We sought the crystal among 11 crystals that contain silicon whose effective hole mass is 0.7 mₑ, within 0.1 mₑ. The effective hole mass was calculated for one candidate at a time with r2SCAN+D3(BJ) in the unnamed code. Earlier calculations provide the band gap for every candidate. These values are given in the following table.

| candidate | structure | band gap (eV) |
|---|---|---|
| SiGeS4 | I4_1/a | 1.5 |
| Na2La2Si3O10 | I4/mmm | 3.4 |
| Si4Se7S | P3m1 | 0.8 |
| Cd2SiGeN4 | I-4 | 1.8 |
| ZrHfSiGeO8 | I-4 | 4.9 |
| ZnAl2SiO6 | I4/m | 2.6 |
| SiGeSn2O8 | P2/m | 2.4 |
| Zr2SiGeO8 | I-4 | 4.7 |
| Ba2SiGeN4 | I-4 | 2.8 |
| ZnSi2H6 | P2_1/c | 2.8 |
| SiSe2 | CdI2 type | 0.7 |

In earlier results for crystals that contain silicon, crystals whose band gap is larger mostly have a larger effective hole mass. We rely on this trend when selecting candidates.

We started with SiSe2, which gave 0.4 mₑ. The value was too low. The next candidate, SiGeS4, has a larger band gap of 1.5 eV, and it gave 0.9 mₑ. A linear estimate based on the last two results points to a band gap of about 1.2 eV. The next candidate was therefore Si4Se7S, at 0.8 eV, which gave 0.4 mₑ. The search ended without a match. Given the results so far and the rule that guided the search, the wanted crystal should have a band gap between 0.8 eV and 1.5 eV. None of the untried candidates falls within this interval. The closest result was that of SiGeS4, at 0.9 mₑ.